### Finding a given bulk modulus among crystals that contain lutetium

Which of 10 crystals that contain lutetium has a bulk modulus of 163.2 GPa within 2.0 GPa? Candidates calculated in turn with MACE-MPA-0+D3(BJ) using MACE 0.3.16. From earlier calculations, mean nearest-neighbour distance is already available for each candidate:

| candidate | mean nearest-neighbour distance (Å) |
|---|---|
| Lu2SO2 (Ima2) | 2.29 |
| Lu4S5O (C2) | 2.44 |
| Lu3NbO7 (Cmmm) | 2.08 |
| Lu2InSbO6 (R3) | 2.17 |
| LuGa3O6 (Cm) | 1.90 |
| LuGa3O6 (R3) | 1.96 |
| LaLuO3 (C2/m) | 2.25 |
| LuYTa2O8 (P2) | 1.98 |
| Sr2LuFeO6 (Fm-3m) | 2.11 |
| LaLuTa2O8 (C2) | 1.98 |

Previous results for crystals that contain lutetium: larger mean nearest-neighbour distance, mostly lower bulk modulus. Used to order the candidates. Lu3NbO7 first. Result 173.3 GPa. Too high, so the search moves to a larger mean nearest-neighbour distance. Lu2InSbO6, with 2.17 Å, gives 118.9 GPa. From the last two results, linearly, target at mean nearest-neighbour distance ≈ 2.10 Å. Sr2LuFeO6 comes closest with 2.11 Å and gives 127.8 GPa. After three runs, the search ends here. Judging by the results to date and the rule used to choose candidates, the mean nearest-neighbour distance of the wanted crystal should lie between 2.08 Å and 2.11 Å, but no remaining candidate has a mean nearest-neighbour distance in that interval. The nearest was Lu3NbO7, with 173.3 GPa.